### Looking through crystals of space group P-4m2 that contain carbon for a set value of formation energy

Our target is a formation energy of 0.7442 eV/atom, within 0.0500 eV/atom, among 14 crystals of space group P-4m2 that contain carbon. The formation energy is calculated one crystal at a time with PBEsol in the unnamed code. Earlier calculations give us the volume per atom of every candidate, listed below.

```
candidate    volume per atom (Å³)
TaNbC2                      13.79
TiWC2                       12.71
VWC2                        11.91
Si4GeC3                     12.34
V3C2F                        9.95
Ti3C2F                      11.23
In2Co3Ni3C2                 11.00
Mg2Co3Ni3C2                 10.51
GePb4C3                     21.47
TiTaC2                      13.31
GeSn4C3                     18.59
WGeC2                       12.67
Si2GeC                      14.88
Li2Co3Ni3C2                 10.01
```

For crystals of space group P-4m2 that contain carbon, earlier results suggest a simple rule: a larger volume per atom mostly means a higher formation energy. We follow it here.

We begin with TiTaC2, which gives -0.1538 eV/atom. The value is too low. Going to a larger volume per atom, the next candidate is GeSn4C3 at 18.59 Å³, giving 0.7348 eV/atom. That is within the tolerance, so the search is over.